## Adjusting biaxial strain in the (001) plane to bring TiWO4 (I-4m2) to a target volume per atom

I search for the biaxial strain in the (001) plane that gives TiWO4 (I-4m2) a volume per atom of 10.548 Å³ (tolerance 0.020 Å³), calculating with r2SCAN in GPAW. The settings available to me are -2.25, -1.5, -0.75 and 0 %, and no others.

The first setting I try is 0 %. Result: 10.943 Å³.

The last result is too high, and stretching a crystal usually gives it more volume. I therefore chose -0.75 % as the next setting. Result: 10.813 Å³.

A straight line through the last two runs reaches the target at about -2.28 %. The nearest available setting is -2.25 %, which gives 10.561 Å³.

The result matches the target of 10.548 Å³ closely enough, so I end the search.